Determination of the strain along [100] under uniaxial stress that yields a prescribed density in VTeO4 (P2_1/c)

At which strain along [100] under uniaxial stress does the density of VTeO4 (P2_1/c) come to 4.95 g/cm³, within 0.01 g/cm³? This is determined below with PET-OMat-S in UPET. The settings considered here are restricted to 0, +1.5, +3 and +4.5 %.

The first run, at 0 %, yields 5.07 g/cm³. It is known that stretching a crystal usually lowers its density. With the current value too high, the calculation was therefore repeated at +3 %, which yielded 4.97 g/cm³. Although the value moved toward the target, it did not reach it, and the search is continued at +4.5 %, which gives 4.91 g/cm³. The search therefore ends without a suitable setting. Although 4.95 g/cm³ is bracketed by the results for +3 % and +4.5 %, neither is close enough. +3 % comes nearest, giving 4.97 g/cm³. By linear interpolation, the target would be reached at about +3.5 %.